# Search among crystals that contain manganese for a given mean nearest-neighbour distance

Task: among 9 crystals that contain manganese, find one with a mean nearest-neighbour distance of 2.4343 Å (tolerance 0.0200 Å). Method: LDA, in CP2K, one candidate per run.

Candidates and their known mean atomic mass:

```json
[
  {"candidate": "MnCo2Si", "structure": "Heusler", "mean atomic mass (u)": 50.2},
  {"candidate": "MnAl", "structure": "CsCl type", "mean atomic mass (u)": 41.0},
  {"candidate": "MnFeTe2", "structure": "P-4m2", "mean atomic mass (u)": 91.5},
  {"candidate": "MnNi", "structure": "Amm2", "mean atomic mass (u)": 56.8},
  {"candidate": "MnO2", "structure": "Pnnm", "mean atomic mass (u)": 29.0},
  {"candidate": "MnCo2Ge", "structure": "Heusler", "mean atomic mass (u)": 61.4},
  {"candidate": "MnHgS2", "structure": "R3m", "mean atomic mass (u)": 79.9},
  {"candidate": "Na2MnF4", "structure": "I4/mmm", "mean atomic mass (u)": 25.3},
  {"candidate": "MnB", "structure": "Pnma", "mean atomic mass (u)": 32.9}
]
```

Among crystals that contain manganese, a higher mean atomic mass has mostly gone with a larger mean nearest-neighbour distance in earlier results. The choice of candidate follows this trend.

1. First candidate: Na2MnF4, with a mean nearest-neighbour distance of 2.0476 Å.
2. Below the target, so the choice moves to a higher mean atomic mass. MnCo2Ge (61.4 u) gives 2.4219 Å.

The target is 2.4343 Å, and this crystal meets it. Total: two runs.